**BiSbTeSe2 (P2/m): the share of Se replaced by S needed for a target lattice parameter a**

Target: a lattice parameter a of 7.1150 Å, within 0.0080 Å, for BiSbTeSe2 (P2/m). Setting varied: share of Se replaced by S. Method: PBE+D3(BJ) in VASP 6.6.1. No setting other than 0, 25, 50, 75 and 100 % can be run.

The search starts at 0 %, which gives 7.2347 Å. The opening run, at an extreme setting, gave too high a value. That leaves settings on a single side. Next is 25 %, with a result of 7.1950 Å.

The linear estimate from the last two runs is about 75 %. The closest setting available is 75 %, which gives 7.1105 Å. That result meets the target of 7.1150 Å within the tolerance. The search stops after three runs.